This entry searches 9 crystals that contain cobalt for one with a Debye temperature of 447.3 K, within 6.0 K. Each candidate is calculated in turn with MACE-MPA-0 in MACE 0.3.16. The mean atomic mass of each candidate is already known and listed below.

| candidate | structure | mean atomic mass (u) |
|---|---|---|
| CoMoP2 | P-3m1 | 54 |
| TiTa3Co8 | P-4m2 | 89 |
| MnCoCuPd | Pmm2 | 71 |
| Al2Co | P4/mmm | 38 |
| Co5NiPt2 | Immm | 93 |
| FeCoNi6 | P4/mmm | 58 |
| FeCoNiPd | Pmmm | 70 |
| Co5Ru3 | P3m1 | 75 |
| MgCo5O6 | Cm | 35 |

The choice here is guided by earlier results for crystals that contain cobalt, where a higher mean atomic mass has mostly come with a lower Debye temperature.

Starting with TiTa3Co8, the calculation gives 365.0 K.

Too low. Moving to a lower mean atomic mass, the next choice is MnCoCuPd (71 u), which yields 383.4 K.

That is too low, so the next candidate has a lower mean atomic mass: CoMoP2, with 54 u. It gives 540.6 K.

To bring the value down, a crystal with a higher mean atomic mass is needed. FeCoNiPd, with a mean atomic mass of 70 u, gives 447.1 K.

That matches 447.3 K within the tolerance, so this crystal is the one sought, found after four runs.